**Locating the biaxial strain in the (001) plane that sets the volume per atom of Ba2SrTi3O9 (Cmmm)**

We searched for the biaxial strain in the (001) plane at which the volume per atom of Ba2SrTi3O9 (Cmmm) equals 12.81 Å³ to within 0.02 Å³. All runs used rigid-ion Morse as implemented in LAMMPS 22 Jul 2025. Runs can be performed at -2, -1, 0, +1 and +2 %, and at no other setting.

We started at -1 % and obtained 12.46 Å³. So far the result is too low. It is known that stretching a crystal usually gives it more volume. The search therefore moves to 0 %. There the value is 12.57 Å³. The last two runs define a straight line that meets the target at roughly +2.2 %. The nearest setting we could use was +2 %, and it gave 12.81 Å³. The run at +2 % gave 12.81 Å³, which meets the target of 12.81 Å³. The search took three runs.

The following table summarizes every run in the sequence in which it was carried out.

\begin{tabular}{lr}
\hline
strain (\%) & volume per atom (Å³) \\
\hline
-1 & 12.46 \\
0 & 12.57 \\
2 & 12.81 \\
\hline
\end{tabular}